This part of the data set records a search for the pressure that brings the lattice parameter a of TaAsO4 (Cmmm) to 6.6582 Å, to within 0.0030 Å, using calculations with LDA in SIESTA. Because runs are possible only at 0, 1.5, 3 and 4.5 GPa, any setting outside this list lies beyond what the data set can address.

The search begins at 0 GPa, where the result is 6.7128 Å. The value so far was too high, and since pressure usually shortens the lattice parameters, the search moved to 3 GPa, which gave 6.6773 Å. A linear estimate from the last two runs places the target near 4.6 GPa, so the next run is made at the nearest available setting, 4.5 GPa. It yields 6.6601 Å. This is within the tolerance of the target, so the search ended here after three runs.